Using vdW-DF-C09 in SIESTA, we determined the biaxial strain in the (001) plane required for the density of IrO2 (rutile) to equal 11.826 g/cm³ within 0.020 g/cm³. Runs are available at -1.5, -0.75, 0, +0.75 and +1.5 % and at no other settings.

At 0 %, the initial run gave a value of 11.712 g/cm³. The next setting, −1.5 %, was selected on physical grounds: the value so far was too low, and stretching a crystal usually lowers its density. This run gave 11.953 g/cm³. From a linear estimate through the last two runs, the target should be reached at roughly −0.71 %. At −0.75 %, the closest accessible setting, the value was 11.830 g/cm³. With this value inside the tolerance, the search was concluded.

The following table gathers every run mentioned in this section, arranged in the order in which each was made.

```
strain (%)  density (g/cm³)
0                    11.712
−1.5                 11.953
−0.75                11.830
```